### Searching among crystals of four elements for a given mean nearest-neighbour distance

Which of 10 crystals of four elements has a mean nearest-neighbour distance of 2.56 Å, within 0.04 Å? The mean nearest-neighbour distance is calculated with r2SCAN in the unnamed plane-wave code, one candidate at a time. The mean atomic mass of each candidate is already known:

| candidate | mean atomic mass (u) |
|---|---|
| ScGa2InO6 (P-3m1) | 40 |
| LiLa2NiSb4 (P-4m2) | 104 |
| Ti12Zn2TlSn (P-6m2) | 64 |
| PdPtRu3Si5 (P4mm) | 75 |
| MgZn6CdO8 (Cm) | 41 |
| Y7ScIn4N12 (I4/mmm) | 54 |
| AlGaInN3 (P3m1) | 42 |
| LaSc2S4I (P4/mmm) | 60 |
| ZrNiSi2Ge2 (C2) | 59 |
| In2CdGeO6 (P-6m2) | 51 |

Among crystals of four elements, a higher mean atomic mass has mostly gone with a larger mean nearest-neighbour distance in earlier results, and the search uses this.

The first candidate is ScGa2InO6, with a mean nearest-neighbour distance of 1.98 Å. Below the target. Next is Ti12Zn2TlSn, whose mean atomic mass is higher at 64 u, with a result of 2.87 Å. A straight line through the last two results gives a target mean atomic mass of about 56 u. Y7ScIn4N12, at 54 u, is the closest one left and yields 2.37 Å. Linear estimate: mean atomic mass ≈ 58 u. Closest remaining candidate: ZrNiSi2Ge2, at 59 u. Result: 2.57 Å. This crystal matches the target value 2.56 Å, so the search stops after four runs.